# Candidates for a target band gap among crystals that contain gallium

The search covers 10 crystals that contain gallium. Target: a band gap of 2.066 eV, tolerance 0.100 eV. Each candidate is calculated separately with rVV10 in VASP 6.6.1. For each candidate, mean nearest-neighbour distance is already available from earlier calculations:

| candidate | mean nearest-neighbour distance (Å) |
|---|---|
| Sc2GaInO6 (R3) | 2.047 |
| ScZnGaO4 (R3m) | 1.996 |
| LuGaIn2O6 (P-6m2) | 2.096 |
| ScAlGaInO6 (R3) | 1.976 |
| GaSBr (Pmmn) | 2.487 |
| GaAl3N4 (P-43m) | 1.920 |
| AlGaIn2Te4 (I-42m) | 2.878 |
| AlGaSbN (P3m1) | 2.135 |
| Ga3InSbN3 (P3m1) | 2.117 |
| Ga2Sn2Te5 (P-3m1) | 2.982 |

The choice of candidate follows a trend seen in earlier results for crystals that contain gallium. There, a larger mean nearest-neighbour distance mostly comes with a smaller band gap.

1. Starting with LuGaIn2O6, the calculated band gap is 1.187 eV.
2. Since the value falls short of the target, GaAl3N4 is chosen next for its smaller mean nearest-neighbour distance of 1.920 Å. Result: 3.213 eV.
3. A straight line through the last two results places the target at a mean nearest-neighbour distance of about 2.020 Å. Of the remaining candidates, ScZnGaO4 is nearest, at 1.996 Å, and gives 2.057 eV.

This crystal meets the target of 2.066 eV within tolerance. The search ends after three runs.